What pressure puts the Fermi velocity of NiCu (WC type) at 3.39 ×10⁵ m/s? Within 0.01 ×10⁵ m/s is good enough. We try settings one by one with PBE in GPAW. Runs are possible at 0, 2.5, 5 and 7.5 GPa. That's the full list.

The first run is at 0 GPa, and it gives 3.30 ×10⁵ m/s.

Too low at the extreme setting. So we can drop that end and look only the other way. 2.5 GPa is next. The result is 3.36 ×10⁵ m/s.

We're closer, but not there yet. Keep going, to 5 GPa. That gives 3.41 ×10⁵ m/s.

2.5 GPa and 5 GPa are neighbours. The target of 3.39 ×10⁵ m/s lies between their results. Neither result is within the tolerance, though. The closest is 5 GPa, with 3.41 ×10⁵ m/s. A straight line between the two reaches 3.39 ×10⁵ m/s at about 4.0 GPa.